Here the task is to pick, out of 13 crystals of space group P4/mmm, one whose maximum zone-centre phonon frequency without LO shift is 650.3 cm⁻¹, within 50.0 cm⁻¹. Each candidate is run separately with PBE+D3(BJ) in GPAW. Already known for every crystal is the mean atomic mass, given in the table below.

| candidate | mean atomic mass (u) |
|---|---|
| GaCuS2 | 49.3 |
| K2CaH2Cl2 | 27.3 |
| SbSe3 | 89.7 |
| CaAg2H2Cl2 | 47.0 |
| Rb2CaH2Cl2 | 40.6 |
| Cs2CaH2Cl2 | 54.1 |
| Na5PH2 | 18.5 |
| K2CaH2Br2 | 40.0 |
| K3HI2 | 62.0 |
| Li5GaTeN2 | 28.9 |
| Na2CaH2Cl2 | 22.7 |
| Rb5PH2 | 57.5 |
| Na4SrTe2F2 | 52.5 |

The choice is guided by a trend seen in earlier results for crystals of space group P4/mmm: a higher mean atomic mass mostly goes with a lower maximum zone-centre phonon frequency without LO shift. The first candidate is SbSe3, and its maximum zone-centre phonon frequency without LO shift comes out as 123.3 cm⁻¹. That is too low, so a crystal with a lower mean atomic mass comes next: K3HI2, whose mean atomic mass is 62.0 u. It gives 650.8 cm⁻¹. Close enough: this is the crystal that was wanted.